Goal: a mean nearest-neighbour distance of 2.437 Å, within 0.030 Å, among 13 crystals of space group R3m. Candidates are calculated singly with rev-vdW-DF2 in CP2K 2026.2. Known values of the mean atomic mass for the candidates are listed here.

```
candidate    mean atomic mass (u)
LuGaO3                      58.54
HgZnTe2                    130.29
ReMoSe2S2                   84.04
Y2Pt2BiSb                  149.79
TaTeS                      113.54
GeSb2Te2Se2                104.18
Li2Cu                       25.81
Ga5As3P2                    63.53
GaInTeSe                    97.78
Cd4SnTe4Se                 115.77
GeSn2N4                     52.30
HfTiC2                      62.59
ScGaTeSe2                   80.04
```

Guide for the search: in earlier results for crystals of space group R3m, a higher mean atomic mass mostly came with a larger mean nearest-neighbour distance.

We start with HfTiC2 and obtain 2.069 Å. The result is too low. With a higher mean atomic mass of 104.18 u, GeSb2Te2Se2 is next and gives 2.917 Å. From a straight line through the two latest results, the target lies at a mean atomic mass of roughly 80.64 u. We take ScGaTeSe2, with 80.04 u, and obtain 2.698 Å. This is too high, so the next candidate has a lower mean atomic mass: Ga5As3P2, at 63.53 u. It gives 2.427 Å. Its value matches the target of 2.437 Å within the tolerance, so this is the crystal we were looking for.